## Finding the biaxial strain in its plane that gives VSe2 (single layer) the maximum zone-centre phonon frequency without LO shift I want

Which biaxial strain in its plane brings the maximum zone-centre phonon frequency without LO shift of VSe2 (single layer) to 360 cm⁻¹, within 1 cm⁻¹, can be answered with PBEsol calculations in GPAW 26.7.0, and that is what was done here. Only 0, +0.8, +1.6 and +2.4 % are available as settings for the runs.

The search begins at 0 %, which gives 367 cm⁻¹. The first run used the setting at the very end of the range, and its result was too high, so the search continued with the settings on the only side left, beginning with +0.8 %. It gave 360 cm⁻¹. That is within the tolerance of the target, so the search stops here.